We want to find the biaxial strain in the (0001) plane at which Mg2ZnO3 (P-3m1) has a density of 4.49 g/cm³, to within 0.02 g/cm³. The calculations use MACE-MPA-0 in MACE 0.3.16. Only the settings -2.4, -1.2, 0, +1.2 and +2.4 % can actually be computed here.

At 0 %, the first result is 4.57 g/cm³. So far the result is too high. We know that stretching a crystal usually lowers its density. That points us to +2.4 %, and this run gives 4.41 g/cm³.

Going by a straight line through the two latest runs, the target sits at about +1.2 %. We run at +1.2 % and obtain 4.49 g/cm³. That is within the tolerance, so the search ends here after three runs.